We search for the pressure that brings the mean nearest-neighbour distance of TaNbO4 (Cmmm) to 2.0131 Å within 0.0020 Å, using SevenNet-0 in SevenNet. Runs are available at 0, 4, 8 and 12 GPa and at no other setting.

A first calculation at 0 GPa gives 2.0251 Å. The value so far is too high. Since pressure usually brings the atoms closer together, the search moves to 8 GPa, which gives 2.0026 Å. The linear estimate from the last two runs points to about 4.3 GPa, so we run at 4 GPa, the closest available setting. It yields 2.0134 Å. This falls inside the tolerance, and no further run is needed.